To find the strain along a shortest lattice vector under uniaxial stress at which WS2 (single layer) had a minimum direct gap of 2.091 eV, within 0.005 eV, a series of GFN1-xTB calculations was run in tblite. Only the settings -0.5, 0, +0.5 and +1 % were available for the runs.

The first run, at 0 %, gave 2.159 eV. The value lay above the target, but one run did not indicate the direction of change. A second run at +1 % gave 2.092 eV. At +1 % the result, 2.092 eV, met the target, so no further runs were needed beyond these two runs.